For LiCl (rock salt), we seek the share of Cl replaced by Br at which the band gap equals 5.9 eV within 0.1 eV, using PBEsol calculations in the unnamed code. For reference, the available settings are 0, 25, 50, 75 and 100 %, and no others.

We begin at 0 %, which gives 6.3 eV.

A value above the target at the outermost setting leaves settings on one side only. The next, 25 %, yields 5.9 eV.

This falls within the tolerance, so the search is complete.